# Adjusting the pressure to reach a required lattice parameter a of RbBr (rock salt)

At which pressure does the lattice parameter a of RbBr (rock salt) come to 7.021 Å, within 0.010 Å? This was determined from PBE+SOC calculations in Quantum ESPRESSO. The available settings are limited to 0, 0.5, 1 and 2 GPa.

The first run, at 2 GPa, gives 6.732 Å. The value so far is too low. Since pressure usually shortens the lattice parameters, the next run uses 1 GPa, which gives 6.852 Å. A straight line through the last two runs reaches the target at about -0.41 GPa. The nearest available setting is 0 GPa, which gives 7.014 Å. That lies within the tolerance, and no further runs were needed.

Each of the runs discussed above is collected in the table that follows, ordered as they were run.

```
pressure (GPa)  a (Å)
2               6.732
1               6.852
0               7.014
```